For SnSbF (P-6m2), the question is which pressure brings the volume per atom to 19.4 Å³, within 0.1 Å³. This is answered by calculations with PBE+D3(BJ) in Quantum ESPRESSO. Runs are limited to 0, 2, 4 and 8 GPa, and no intermediate settings are available.

Starting at 2 GPa, we obtain 19.9 Å³. So far the value is too high. It is known that pressure lowers the volume per atom. The search therefore moves to 8 GPa, which gives 18.6 Å³. Drawing a straight line through the two most recent points gives about 4.3 GPa for the target. The closest setting we can use is 4 GPa, and it yields 19.4 Å³. The deviation from the target is now within the tolerance. In all, three runs were made.